Finding the right biaxial strain in the (100) plane for the in-plane stress of GaBi2SbTe6 (Cm)

In this part we want to find the biaxial strain in the (100) plane at which the in-plane stress of GaBi2SbTe6 (Cm) reaches 0.798 GPa, within 0.080 GPa. To answer this we ran calculations with rev-vdW-DF2 in VASP 6.6.1. The runs were limited to -1.5, -0.75, +0.75 and +1.5 %, so no other settings were available to us.

The first run, at +0.75 %, gives 0.403 GPa.
So far the value is too low. We know that more stretching needs more tensile stress, so the next step was +1.5 %, which gave 0.781 GPa.
That does it. +1.5 % gives 0.781 GPa, and we reached the target of 0.798 GPa in two runs.